### Screening films that contain gallium for a target minimum direct gap

Here we search 12 films that contain gallium for a minimum direct gap of 0.92 eV, allowing 0.06 eV either way. Every calculation is a PBEsol run in VASP 6.6.1, made for one candidate before moving on. We begin with the mean nearest-neighbour distance of each candidate, known from previous calculations and set out below.

```
candidate             crystal structure                    film  mean nearest-neighbour distance (Å)
GaAlP2(100)                      Pmn2_1                   3.8 Å                               2.2897
Ga3In2P5(11-20)                     R3m                   5.9 Å                               2.3914
Al4Ga2Bi3Sb3(11-20)                   –  9 Å, Bi at the surface                               2.6702
Ga2In3As2P3(010)                   Imm2                   8.2 Å                               2.4581
GaIn4As3P2(11-20)                   R3m                   8.4 Å                               2.5202
Al2GaInP4(11-20)                   P3m1                   7.8 Å                               2.3502
Al3Ga2As3P2(010)                     Cm                   7.9 Å                               2.3699
Al2GaN3(100)                     Cmc2_1                   9.4 Å                               1.8529
Ga2In3Sb2As3(11-20)                 R3m                   8.6 Å                               2.5762
Al2Ga2InSb5(11-20)                  R3m                   4.4 Å                               2.6346
AlGa4N5(100)                        I-4                   3.5 Å                               1.8878
Al2Ga2In2Sb3As3(100)                  –  8 Å, Sb at the surface                               2.5180
```

For films that contain gallium, earlier results indicate that the minimum direct gap is mostly smaller where the mean nearest-neighbour distance is larger. We let this steer the search.

1. For the first candidate, Al2Ga2In2Sb3As3(100), we obtain a minimum direct gap of 0.44 eV.
2. The result is below the target. The next candidate should have a smaller mean nearest-neighbour distance, and Al2GaInP4(11-20), at 2.3502 Å, gives 1.78 eV.
3. A linear estimate from the last two results points to a mean nearest-neighbour distance of roughly 2.4579 Å. Among those not yet tried, Ga2In3As2P3(010) lies nearest with 2.4581 Å, and we obtain 0.91 eV.

That matches the target of 0.92 eV, so this crystal is the one sought.